## Search over pressure for a chosen mean nearest-neighbour distance of CuPd2Sn (P4/mmm)

I want the pressure at which CuPd2Sn (P4/mmm) has a mean nearest-neighbour distance of 2.735 Å, to within 0.002 Å. The runs are HSE06 calculations in the unnamed plane-wave code. My calculations are restricted to 0, 2, 4 and 6 GPa, so the answer has to come from those runs.

Starting point: 0 GPa, giving 2.766 Å. Pressure usually brings the atoms closer together. With the current value too high, that points me to 4 GPa, and the run there gives 2.745 Å.

From a straight line through the last two runs the target should lie at about 5.9 GPa. At 6 GPa, the closest I can use, I get 2.735 Å. This is close enough to 2.735 Å, and the search ends.